We seek the biaxial strain in the (0001) plane for which the minimum optical phonon frequency of TaS2 (R3m) equals 210 cm⁻¹ within 1 cm⁻¹. The calculations are done with rVV10 using the unnamed plane-wave code. Only the settings -2, -1, 0, +1 and +2 % were available for the runs.

We begin at +2 %. The result is 205 cm⁻¹. Since the first setting lies at one end of the range, a result that is too low leaves only one side open. The search moves to +1 %. This run gives 210 cm⁻¹. This is close enough to the target value of 210 cm⁻¹. The search therefore ends.